## Share of As replaced by Sb and the lattice parameter c of AlInAsP (Pm)

This section asks one question. What share of As replaced by Sb gives AlInAsP (Pm) a lattice parameter c of 7.3293 Å, within 0.0100 Å? Runs with PBE in SIESTA settle it. The available settings are 0, 25, 50, 75 and 100 %. No others can be used.

We start at 75 %. The result is 7.4153 Å. The value is too high. A single run gives no direction, so we try 50 %. The result is 7.3348 Å. This is close enough to the target of 7.3293 Å. The search stops here.